## Ga2PbO4 (Ama2): the share of Ga replaced by Al needed for a wanted lattice parameter a

The aim is to find the share of Ga replaced by Al at which Ga2PbO4 (Ama2) has a lattice parameter a of 8.404 Å, to within 0.003 Å. I use LDA in SIESTA. I can run calculations only at the following settings: 0, 25, 50, 75 and 100 %.

Starting at 100 %, I get 8.379 Å.

My first run used the setting at one end of the range, and its result came out too low. That leaves only settings on one side, so I ran 50 % next, which gives 8.404 Å. The value is close enough to 8.404 Å, so I end the search after two runs.